# Finding a crystal with a set density among crystals of two elements

One of 11 crystals of two elements is wanted whose density is 10.515 g/cm³ within 0.400 g/cm³. The density comes from PET-MAD-S 1.6 runs in UPET 0.3.1, one crystal per run.

For all candidates, the mean atomic mass is known in advance:

```
candidate         mean atomic mass (u)
Ba2Ge (Pnma)                       116
CdSe (P3_221)                       96
Tl4C3 (R-3m)                       122
VC (rock salt)                      31
V3B2 (P4/mbm)                       35
CdAs (rock salt)                    94
AuPt (CsCl type)                   196
TiW3 (P2/m)                        150
TaSi (I-4m2)                       105
V4N5 (I4/m)                         30
Si11Sn (Cm)                         36
```

Among crystals of two elements, a higher mean atomic mass has mostly gone with a higher density in earlier results, and the search uses this. We start with V4N5 and obtain 5.605 g/cm³. Below the target. Next is CdSe, whose mean atomic mass is higher at 96 u, with a result of 6.222 g/cm³. The value falls short of the target, so the next candidate has a higher mean atomic mass. TiW3, at 150 u, gives 15.578 g/cm³. From the last two results, a linear estimate puts the target near a mean atomic mass of 121 u. The next candidate is therefore Tl4C3, with 122 u. It gives 10.404 g/cm³. This is the crystal that was looked for. Total: four runs.